I want to find the biaxial strain in the (001) plane at which HfO2 (P4_2/nmc) has a strain normal to the plane of -0.48 %, to within 0.06 %. The runs use PBEsol in VASP. The calculations can be set up at -1.6, -0.8, +0.8 and +1.6 %, and at no other settings.

Starting at +1.6 %, the calculation gives -0.60 %. So far the result is too low. It is known that a crystal that is stretched in a plane usually gets thinner across it. That points to -0.8 % as the next setting, and it gives 0.35 %. With the target between the runs at -0.8 % and +1.6 %, the next one is at +0.8 %, giving -0.32 %. The search ends without a match. The target of -0.48 % lies between the results of +0.8 % and +1.6 %, which are neighbours among the available settings, yet both fall outside the tolerance. +1.6 % comes closest, at -0.60 %. Interpolating linearly between the two gives about +1.26 % for the target.